Choosing among films with (100) faces that contain germanium to match a set density of states near the Fermi level

Using PBE in the unnamed plane-wave code, we look through 9 films with (100) faces that contain germanium one by one for a density of states near the Fermi level of 0.383 states/eV per atom, within 0.020 states/eV per atom.

Earlier calculations provide the mean nearest-neighbour distance for every candidate, shown here.

<table>
<tr><th>candidate</th><th>crystal structure</th><th>film</th><th>mean nearest-neighbour distance (Å)</th></tr>
<tr><td>Si4Ge4SnC(100)</td><td>Imm2</td><td>3.8 Å</td><td>2.2661</td></tr>
<tr><td>Cu2GeSe3(100)</td><td>Imm2</td><td>6.1 Å</td><td>2.3791</td></tr>
<tr><td>Si2GeC(100)</td><td>Pmn2_1</td><td>11.7 Å</td><td>2.0164</td></tr>
<tr><td>NbMnGe2Pb2(100)</td><td>–</td><td>8 Å, Pb at the surface</td><td>2.7458</td></tr>
<tr><td>Zr2Ni5Pd5Si5Ge3(100)</td><td>–</td><td>8 Å, Zr at the surface</td><td>2.3938</td></tr>
<tr><td>TiCo3Ir3Si3Ge2(100)</td><td>–</td><td>14 Å, Ti at the surface</td><td>2.3705</td></tr>
<tr><td>MoSiGe(100)</td><td>Pmn2_1</td><td>6.8 Å</td><td>2.5191</td></tr>
<tr><td>Ni3IrSi2Ge2(100)</td><td>I4mm</td><td>9.3 Å</td><td>2.3655</td></tr>
<tr><td>GePb2(100)</td><td>I-4m2</td><td>4.7 Å</td><td>2.9723</td></tr>
</table>

Earlier results for films with (100) faces that contain germanium show that those with a larger mean nearest-neighbour distance mostly have a higher density of states near the Fermi level, which guides the choice.

We start with NbMnGe2Pb2(100), which gives 0.840 states/eV per atom. The result is too high. Choosing a smaller mean nearest-neighbour distance, we take Si4Ge4SnC(100), whose mean nearest-neighbour distance is 2.2661 Å, and get 0.208 states/eV per atom. From a straight line through the last two results, the mean nearest-neighbour distance we want is about 2.3989 Å. The nearest remaining candidate is Zr2Ni5Pd5Si5Ge3(100) (2.3938 Å), giving 0.308 states/eV per atom. The linear estimate from the last two results is a mean nearest-neighbour distance of about 2.4896 Å. The closest remaining candidate is MoSiGe(100), at 2.5191 Å, which gives 0.383 states/eV per atom. This is the crystal we were looking for, so the search ends here.